The lattice parameter a of VSiGe (F222) depends on the share of V replaced by Hf. We look for the share of V replaced by Hf that gives 4.8380 Å, within 0.0200 Å. For this we run SevenNet-0 calculations in SevenNet. The calculations can be done only at 0, 25, 50, 75 and 100 %.

A first run at 100 % gives 5.1150 Å. The first run used the setting at one end of the range, and its result was too high. Only settings on one side of it are left. The next run uses 50 %. It gives 4.9166 Å. The last two runs give a linear estimate of about 30 %. The nearest available setting is 25 %. There we get 4.8404 Å. The value lies within the tolerance. We stop after three runs.